# Locating a target density within crystals of space group Pnma

The question is which of 10 crystals of space group Pnma has a density equal to 3.728 g/cm³ to within 0.200 g/cm³. Candidates are calculated one after another with SevenNet-l3i5, using SevenNet. Known values of mean atomic mass for all candidates:

```json
[
  {"candidate": "PbZrO3", "mean atomic mass (u)": 69.3},
  {"candidate": "SrCO3", "mean atomic mass (u)": 29.5},
  {"candidate": "MgCO3", "mean atomic mass (u)": 16.9},
  {"candidate": "CaCO3", "mean atomic mass (u)": 20.0},
  {"candidate": "GeF2", "mean atomic mass (u)": 36.9},
  {"candidate": "CdSnO3", "mean atomic mass (u)": 55.8},
  {"candidate": "BaSO3", "mean atomic mass (u)": 43.5},
  {"candidate": "PdGe", "mean atomic mass (u)": 89.5},
  {"candidate": "BaCO3", "mean atomic mass (u)": 39.5},
  {"candidate": "MnAs", "mean atomic mass (u)": 64.9}
]
```

Among crystals of space group Pnma, a higher mean atomic mass has mostly gone with a higher density in earlier results. The next candidate is chosen on this basis. The first candidate is MnAs. Its density is 7.512 g/cm³. Above target. Selecting a lower mean atomic mass: SrCO3, mean atomic mass 29.5 u, result 3.283 g/cm³. Linear estimate: target at mean atomic mass ≈ 33.2 u. Nearest remaining candidate: GeF2, mean atomic mass 36.9 u. Result: 3.822 g/cm³. The value lies within the tolerance around the target of 3.728 g/cm³, so this crystal is the one sought.